# Share of Sb replaced by P required for a target density in AlSb (zinc blende)

Calculations with PBE+D3(BJ) in CP2K were used to find the share of Sb replaced by P at which the density of AlSb (zinc blende) came to 4.2 g/cm³, to within 0.1 g/cm³. Runs were available for 0, 25, 50, 75 and 100 %, and only for these.

Starting at 75 %, the calculation returned 3.0 g/cm³. A second run was made at 100 %, because the value was too low and one run did not show the direction. This run gave 2.4 g/cm³. Taking a straight line through the previous two runs, the target lay at about 25 %. 25 % was the nearest setting available and gave 3.9 g/cm³. From the last two runs, a linear estimate placed the target near 10 %. Since 0 % was the closest available setting, it was used, giving 4.2 g/cm³. With this the target of 4.2 g/cm³ was met within the tolerance, and the search stopped.

Every run mentioned above appears in the table that follows, ordered as it was carried out.

```
share replaced (%)	density (g/cm³)
75	3.0
100	2.4
25	3.9
0	4.2
```